Which of 13 crystals of space group R-3m that contain silver has a density of 4.333 g/cm³, within 0.200 g/cm³? Density is calculated one candidate at a time with SevenNet-l3i5 in SevenNet. Known mean atomic mass of the candidates:

| candidate | mean atomic mass (u) |
|---|---|
| ScAgF4 | 38 |
| AgPt | 151 |
| Al2Cu3Ag3 | 71 |
| AgBiO2 | 87 |
| ScAgO2 | 46 |
| AgHF2 | 37 |
| YAgO2 | 57 |
| Cs3K2AgSb2 | 104 |
| YAgF4 | 45 |
| GaFe2Ag4Si | 80 |
| SrAg4Sb2 | 109 |
| Mg3InAg4 | 77 |
| LaAgO2 | 70 |

Among crystals of space group R-3m that contain silver, a higher mean atomic mass has mostly gone with a higher density in earlier results. The choice follows this. Run 1 is AgPt, with density at 15.188 g/cm³. The result is too high, so ScAgF4 follows, its mean atomic mass lower at 38 u. Result 4.574 g/cm³. This is too high, so a crystal with a lower mean atomic mass is taken next: AgHF2, whose mean atomic mass is 37 u. It gives 4.090 g/cm³. For the wanted crystal, the search rule and the results so far give a mean atomic mass between 37 u and 38 u. All untried candidates lie outside this range, so the search ends without a match. ScAgF4 came closest, at 4.574 g/cm³.